### Finding the pressure that gives AlAsO3 (R3m) a chosen band gap

My aim was to find the pressure for which the band gap of AlAsO3 (R3m) comes to 5.337 eV with an accuracy of 0.009 eV. I did this with G0W0@PBE in ABINIT. The atomic positions and cell shapes come from a relaxation that I had done before with PBE. My calculations are limited to the settings 0, 1.5, 3, 4.5 and 6 GPa.

My first run, at 0 GPa, gave 5.513 eV.

I began with the extreme setting, but the value it gave was too high. All remaining settings lay on one side of it. With 1.5 GPa I obtained 5.459 eV.

From a linear estimate based on the last two runs, the target should be at about 4.9 GPa. I ran the closest available setting, 4.5 GPa, and got 5.358 eV.

The last step went the right way but not far enough, so I went further on to 6 GPa. This gave 5.312 eV.

Neither 4.5 GPa nor 6 GPa gives a result within the tolerance of the target, although the target of 5.337 eV lies between their results and the two settings are neighbours. The best I could get was 5.358 eV with 4.5 GPa. A straight line between the two results reaches the target at roughly 5.2 GPa.